Here the task is to find which biaxial strain in the (10-10) plane gives CoAuAs2 (P-3m1) a volume per atom of 16.84 Å³, within 0.02 Å³, and PET-MAD-S 1.6 calculations in UPET do the work. What we have to work with is a fixed set of settings, namely -1.5, 0, +1.5 and +3 %.

The first run is at -1.5 %, and it comes out at 16.65 Å³. What we have so far is too low. Physics helps here: stretching a crystal usually gives it more volume. Following that, the next setting is +1.5 %, and it gives 16.85 Å³. That is within the tolerance of the target, so the search stops here.